Target: an ionisation energy of 5.68 eV ± 0.01 eV for InBiSe3 (single layer). Parameter varied: strain along the line at right angles to a shortest lattice vector under uniaxial stress. Method: PBEsol, GPAW. Geometries were taken from a prior relaxation with PBE. The available settings are limited to 0, +1.2, +2.4 and +3.6 %, and each run uses one of these.

An initial run at 0 % returns 5.62 eV. Since the result at the extreme setting was already too low, the search continues on the one remaining side with +1.2 %, which gives 5.65 eV. On a linear estimate the target lies at about +2.4 %. Of the settings available, +2.4 % is nearest. It gives 5.69 eV. With this result inside the tolerance, the search is concluded.